### Selection from films with (110) faces that contain sulfur by work function

The aim is to find, among 10 films with (110) faces that contain sulfur, one with a work function of 4.832 eV, within 0.100 eV. Candidates are calculated one by one with PBEsol in the unnamed plane-wave code.

Earlier calculations give the mean nearest-neighbour distance of each candidate:

```
candidate,crystal structure,film,mean nearest-neighbour distance (Å)
GdS(110),rock salt,9.8 Å,2.7199
Ti3SO5(110),–,"10 Å, S at the surface",1.9643
PtS2(110),Pa-3,10.3 Å,2.2943
Ge3Se5S(110),–,"7 Å, S at the surface",2.3843
Sc6As2S(110),C2/m,3.5 Å,2.5596
Cs2Pt3Se2S2(110),Fmm2,8.4 Å,2.5949
Ti9S4O14(110),–,"12 Å, S at the surface",1.9442
ReMoTe2S2(110),Imm2,5.0 Å,2.4519
Pd4As4Se3S(110),–,"9 Å, S at the surface",2.3891
V5S4(110),I4/m,18.8 Å,2.3182
```

Earlier results for films with (110) faces that contain sulfur show that those with a larger mean nearest-neighbour distance mostly have a smaller work function. This guides the choice. Run 1 is Sc6As2S(110). Its work function is 2.994 eV. Too low. The next choice is Ti3SO5(110), whose mean nearest-neighbour distance is smaller at 1.9643 Å. It yields 5.863 eV. This is too high, so the next candidate has a larger mean nearest-neighbour distance: PtS2(110), with 2.2943 Å. It gives 5.492 eV. To bring the value down, ReMoTe2S2(110) is taken next, with a larger mean nearest-neighbour distance of 2.4519 Å. It gives 4.772 eV. This is the crystal that was looked for, after four runs.